Using LAK in VASP, I went through 14 crystals of space group Amm2 one at a time to find one with a band gap of 1.4 eV, allowing 0.2 eV. I started from the mean nearest-neighbour distance values that earlier calculations had produced for the candidates:

```
candidate      mean nearest-neighbour distance (Å)
Ge4Sn3Pb                                      2.72
Li8SiGeO8                                     1.82
Ta2Nb3C2N3                                    2.26
KScHf2O6                                      2.09
BaTiO3                                        2.10
Nb3Ru2C2N3                                    2.22
Ba2TiSnO6                                     2.15
GeSnO3                                        1.97
AlGa3As2P2                                    2.42
PbZrO3                                        2.11
Ti2TaPd3Ge3                                   2.58
KScTi2O6                                      1.99
Ga4SbP3                                       2.43
SnPbBiSbCl2O4                                 2.40
```

I relied on a trend seen in earlier results for crystals of space group Amm2: a larger mean nearest-neighbour distance mostly came with a smaller band gap.

The search began with KScHf2O6, for which I got 4.0 eV. The result was above the target, so the next candidate needed a larger mean nearest-neighbour distance. I chose Ga4SbP3 (2.43 Å), which gave 0.5 eV. A linear estimate from the previous two results put the target at a mean nearest-neighbour distance near 2.34 Å. Next was SnPbBiSbCl2O4, whose mean nearest-neighbour distance of 2.40 Å was the closest left, and it came out at 2.7 eV. Since the value was too high, I went for AlGa3As2P2, with a larger mean nearest-neighbour distance of 2.42 Å. It came out at 1.9 eV. After four runs, I stopped the search with nothing found. The target was 1.4 eV. The results and the search rule put the wanted mean nearest-neighbour distance between 2.42 Å and 2.43 Å, and no candidate left untried had a mean nearest-neighbour distance there. The nearest we got was AlGa3As2P2, with 1.9 eV.